## Selecting among crystals with the rock-salt structure by their Fermi velocity

The aim is to find, among 8 crystals with the rock-salt structure, a crystal whose Fermi velocity is 7.90 ×10⁵ m/s to within 0.20 ×10⁵ m/s. Candidates were calculated one after another using LDA in ABINIT. Structural relaxation was carried out beforehand with r2SCAN, and the resulting structures were used without further change.

For every candidate, the mean atomic mass is known beforehand and given below.

```
candidate  mean atomic mass (u)
HfN                       96.25
CuO                       39.77
CdTe                     120.00
NbC                       52.46
CoO                       37.47
ZrN                       52.62
NbP                       61.94
SiSn                      73.40
```

Among crystals with the rock-salt structure, a higher mean atomic mass has in earlier results mostly gone together with a higher Fermi velocity, and the search makes use of this.

The first candidate is ZrN, whose Fermi velocity comes out as 10.17 ×10⁵ m/s. As the result exceeds the target, the search moves to a lower mean atomic mass. The next candidate, CoO (37.47 u), yields 1.39 ×10⁵ m/s. Linear estimate from the last two points: target at a mean atomic mass of about 48.70 u. Closest remaining candidate: NbC, at 52.46 u. Result: 8.00 ×10⁵ m/s. This crystal meets the target within the tolerance and is the one sought.